Screening of crystals that contain boron for elastic constant C33

Among 15 crystals that contain boron, a crystal is sought whose elastic constant C33 equals 92.9 GPa, within 20.0 GPa. Each candidate is calculated in turn with PBE in VASP.

Each candidate's volume per atom, from earlier calculations, appears in the table below.

| candidate | volume per atom (Å³) |
|---|---|
| TaNbB2 (P4/mmm) | 12.2 |
| BPO4 (I-4) | 11.0 |
| B4P3N (R3m) | 10.4 |
| LiBS2 (I-42d) | 14.9 |
| B4SbAsP2 (R3m) | 13.9 |
| B2TeS2 (I4_1md) | 17.1 |
| AlBP2 (P3m1) | 16.1 |
| ZrB2 (P6/mmm) | 10.3 |
| NbB2 (P6/mmm) | 9.4 |
| AlBPN (P3m1) | 11.6 |
| BP (R-3m) | 11.8 |
| MgB2 (P6/mmm) | 9.6 |
| BaSc2B2O7 (R32) | 18.1 |
| AlBN2 (P-4m2) | 8.2 |
| GaBP2 (P3m1) | 16.0 |

Previous results show a trend within crystals that contain boron: a larger volume per atom mostly goes with a lower elastic constant C33. The search uses this to choose.

Calculation begins with AlBPN, which gives 382.1 GPa.

This is too high, so a crystal with a larger volume per atom comes next: B2TeS2, whose volume per atom is 17.1 Å³. It gives 144.1 GPa.

A larger volume per atom is needed after this high result, and BaSc2B2O7, at 18.1 Å³, is calculated next, giving 94.8 GPa.

Since its value falls within the tolerance, this crystal is the one sought.